Picking out one of the indium-doped crystals by its change in volume per atom

Here we search 17 indium-doped crystals for one whose change in volume per atom comes to 3.932 % within 0.200 %. Calculations with r2SCAN in the unnamed code are run for one candidate at a time. The following table gives, for each candidate, the distance to the site's neighbours found in earlier calculations.

```
candidate   crystal structure                      defect  mean distance to neighbours (Å)
Zn2Ge2As3P                 C2  In-doped, cell of 32 atoms                             2.57
Si5Ge5SnC                  Pm  In-doped, cell of 24 atoms                             2.54
Mg3Zn2O5               I4/mmm  In-doped, cell of 50 atoms                             2.18
Pb6Te2Se3S               P3m1  In-doped, cell of 36 atoms                             3.01
Si5Sn                   P-3m1  In-doped, cell of 36 atoms                             2.64
Zn2Cd2SeS3                R3m  In-doped, cell of 32 atoms                             2.56
SrSnB2O6                  R-3  In-doped, cell of 40 atoms                             2.14
CaPd5Se                P4/mmm  In-doped, cell of 28 atoms                             2.85
ZnAlGaSe4                 I-4  In-doped, cell of 35 atoms                             2.59
Si7SnC8                 F-43m  In-doped, cell of 32 atoms                             2.17
BeCdGe2As4                I-4  In-doped, cell of 40 atoms                             2.61
LaAlO3                   R-3c  In-doped, cell of 40 atoms                             2.09
HfSiN2O                  P2_1  In-doped, cell of 30 atoms                             2.09
GeSn3O8                  C2/m  In-doped, cell of 48 atoms                             2.13
Ge2SnTe2Se                 Cm  In-doped, cell of 24 atoms                             3.10
Sn3PbTe4                 Cmmm  In-doped, cell of 32 atoms                             3.16
BN                   wurtzite  In-doped, cell of 72 atoms                             1.92
```

A useful guide here comes from earlier results for indium-doped crystals. In these, a larger distance to the site's neighbours is mostly found together with a smaller change in volume per atom, and we chose candidates accordingly.

We begin the search with In-doped Pb6Te2Se3S and obtain a change in volume per atom of -0.777 %. The result is below the target. Following the rule of thumb, we turn to a smaller distance to the site's neighbours and try In-doped BN (1.92 Å), which gives 3.871 %. So this is the crystal that was sought, and the search ends at this point.